At which shear strain between [100] and [001] does the band gap of Ga2SbAs (P-4m2) come to 0.782 eV, within 0.009 eV? We answer this with HSE06@PBE calculations in GPAW 26.7.0. All calculations start from structures relaxed with LDA. The workflow supports runs at 0, +1.12, +2.25 and +3.38 % and at no other settings.

To begin with, we calculate at 0 % and get 0.901 eV. A first run at the outermost setting gave a value that was too high. The only way to go from there is toward the other end, so we tried +1.12 % next and got 0.871 eV. The last step went the right way but not far enough, so we go further, to +2.25 %. That gives 0.786 eV. With that, the result is within the tolerance and the search is done.